We want to find, among 10 crystals of space group R3m that contain hydrogen, one with a volume per atom of 31.1 Å³ give or take 0.7 Å³. Each candidate is calculated in turn using VASP with r2SCAN. Each candidate's mean atomic mass is available from the outset and is listed below.

```
candidate,mean atomic mass (u)
Ag2HN,58
IrHS2,64
LiHO,8
ScH3C3O6,14
YGe3H3O6,31
KHO,19
BaSbH,87
ScGe3H3O6,28
BaAsH,71
Cu2HN,36
```

Earlier results for crystals of space group R3m that contain hydrogen show that those with a higher mean atomic mass mostly have a larger volume per atom. This guides which candidate to try next.

1. The first candidate is Ag2HN, and its volume per atom comes out at 13.3 Å³.
2. Too low, so we pick a candidate with a higher mean atomic mass. BaSbH has 87 u and gives 30.8 Å³.

Since the value is within the tolerance, this is the crystal the search was meant to find.